Screening of crystals that contain carbon for band gap

The task is to identify which of 10 crystals that contain carbon has a band gap of 2.4 eV, within 0.2 eV. The band gap is calculated for one candidate at a time with r2SCAN in VASP. The geometries were taken from an earlier relaxation with r2SCAN+D3(BJ).

For all candidates, the mean atomic mass is available in advance, as given in the following table.

| candidate | structure | mean atomic mass (u) |
|---|---|---|
| H9C12S2NO | P2_1/c | 10 |
| SeCO | R3m | 36 |
| Hf2Se2C | I4/mmm | 105 |
| H2C7S6 | P-1 | 19 |
| Hf2CO2 | I4/mmm | 80 |
| CS2 | rutile | 25 |
| TeCO | R3m | 52 |
| Hf2Te2C | I4/mmm | 125 |
| Nb2CS2 | R-3m | 52 |
| CSO | R3m | 20 |

Previous results for crystals that contain carbon suggest that a higher mean atomic mass is mostly accompanied by a smaller band gap. The next candidate is chosen on this basis.

Starting with Nb2CS2, the calculation yields a band gap of 0.0 eV. With the result too low, a candidate with a lower mean atomic mass is selected, namely H9C12S2NO at 10 u. It yields 2.8 eV. A straight line through the last two results puts the target at a mean atomic mass of about 16 u. Of the remaining candidates, H2C7S6 comes nearest (19 u), and it gives 1.2 eV. The search is closed without a match. Based on the results obtained and the rule used to guide the search, the desired crystal should have a mean atomic mass between 10 u and 19 u, but none of the remaining candidates falls in that range. The closest result was that of H9C12S2NO, at 2.8 eV.